## Finding a crystal with the right band gap among crystals of space group Pa-3

Which of these 10 crystals of space group Pa-3 has a band gap of 0.61 eV? We accept anything within 0.05 eV and check candidates one by one with PBE calculations in Quantum ESPRESSO. We took the structures as relaxed with PBEsol and did not relax them again.

For every candidate we already know the mean atomic mass, listed below.

| candidate | mean atomic mass (u) |
|---|---|
| FeS2 | 40.0 |
| PdSe2 | 88.1 |
| PdTe2 | 120.5 |
| OsSe2 | 116.1 |
| MgF2 | 20.8 |
| GeO2 | 34.9 |
| PtSb2 | 146.2 |
| CdSe2 | 90.1 |
| FeTe2 | 103.7 |
| RuSe2 | 86.3 |

Earlier results for crystals of space group Pa-3 show that those with a higher mean atomic mass mostly have a smaller band gap, and we use this to guide the choice.

Starting with PtSb2, the band gap is 0.00 eV.

As the result falls short of the target, PdTe2, with a lower mean atomic mass of 120.5 u, is calculated next and gives 0.00 eV.

This is below the target. The next crystal is OsSe2, whose mean atomic mass of 116.1 u is lower. It gives 0.00 eV.

With the value below the target, FeTe2 is tried next for its lower mean atomic mass of 103.7 u. The result is 0.00 eV.

As the result falls short of the target, CdSe2, with a lower mean atomic mass of 90.1 u, is calculated next and gives 0.62 eV.

That settles it: this is the crystal we were looking for, found after five runs.